We seek the biaxial strain in the (100) plane at which HfTiNb2C4 (C2/m) has a mean nearest-neighbour distance of 2.212 Å, within 0.001 Å. The calculations use r2SCAN in VASP 6.6.1. We can run the calculation at -1.5, -1, -0.5 and 0 %, and at no other setting.

We start at −1 %. The result is 2.208 Å.

The value so far is too low. We know that stretching a crystal usually moves its atoms apart. The next setting is therefore 0 %. It gives 2.215 Å.

Draw a straight line through the last two points. It meets the target near −0.43 %. At −0.5 %, the closest setting, we get 2.211 Å.

The result is close enough to 2.212 Å. No further run is needed.